Aim: to find the biaxial strain in the (100) plane at which the volume per atom of WMoSe4 (Pmma) reaches 19.7 Å³, within 0.1 Å³. Method: GFN1-xTB calculations in tblite. Calculations can be carried out at the following settings only: 0, +1, +2 and +3 %.

An initial run at 0 % returns 19.3 Å³. At this stage the result is too low, and stretching a crystal usually gives it more volume. Setting +2 % is therefore run next. It gives 20.0 Å³. Estimate (straight line through the last two runs): about +1.1 %. Next run at +1 %, nearest available. Result: 19.7 Å³. This meets the target of 19.7 Å³ within the tolerance, and the search stops here.